We calculate the mean nearest-neighbour distance of Zr2Si3Sn2C3 (P3m1) with PET-OMAD-S in UPET at several values of the pressure until it equals 2.1094 Å within 0.0010 Å. Only the settings 0, 2, 4 and 6 GPa are available for runs.

Start at 0 GPa, which gives 2.1268 Å.

Value too high. Since pressure usually brings the atoms closer together, next: 2 GPa, giving 2.1178 Å.

A straight line through the last two runs reaches the target near 3.9 GPa. The nearest available setting, 4 GPa, gives 2.1091 Å.

The result is close enough to 2.1094 Å, so the search is complete after three runs.